We look for a crystal with a density of 4.332 g/cm³, give or take 0.200 g/cm³, among 12 crystals that contain selenium. Each candidate is calculated in turn with LDA in GPAW. We start from the known mean atomic mass of each candidate, listed here.

```
candidate,mean atomic mass (u)
LiGa2AgSe4 (I-4),71.3
AlGa3Te2Se2 (P3m1),81.2
PdSe (NiAs type),92.7
GaCuTeSe (I2_12_12_1),85.0
MgSe (NiAs type),51.6
Zn2SeS (P-4m2),60.4
InTlSe2 (I4/mcm),119.3
HgSe (P6_3/mmc),139.8
Na2In2Se3S (Cm),68.1
MgZn2SeS2 (P3m1),49.7
Be2TeSe (Cm),56.1
Al4TeSeS2 (P3m1),47.3
```

Among crystals that contain selenium, a higher mean atomic mass mostly goes with a higher density, according to earlier results. This guided which candidate to try next.

First we calculate InTlSe2 and obtain 7.680 g/cm³. Too high, so we move to a lower mean atomic mass. The candidate Na2In2Se3S has 68.1 u and gives 5.129 g/cm³. A linear estimate from the last two results gives a mean atomic mass of about 52.1 u. The closest remaining candidate is MgSe, at 51.6 u. It gives 4.358 g/cm³. Since this crystal meets the target, we stop here.